**Finding the biaxial strain in the (0001) plane that gives RbAuC2N2 (R-3) a chosen minimum direct gap**

Task: find the biaxial strain in the (0001) plane that brings the minimum direct gap of RbAuC2N2 (R-3) to 3.279 eV. The result may deviate by 0.010 eV. We compute with PBEsol+D3(BJ) in Quantum ESPRESSO 7.5. A separate relaxation with PBE gave the crystal structures. The available settings are -1.6, -0.8, 0, +0.8 and +1.6 %. No others can be used.

First run: at 0 %, the value is 3.304 eV.

Too high. A single run cannot show the direction. The next run is at +1.6 %. It yields 3.401 eV.

The direction was wrong. The next setting is -0.8 %, on the opposite side. It yields 3.251 eV.

Setting -0.8 % and setting 0 % sit next to each other. Their results enclose 3.279 eV. Neither is within the tolerance. We report 0 %, which gives 3.304 eV. The target would be reached at about -0.38 % by linear interpolation.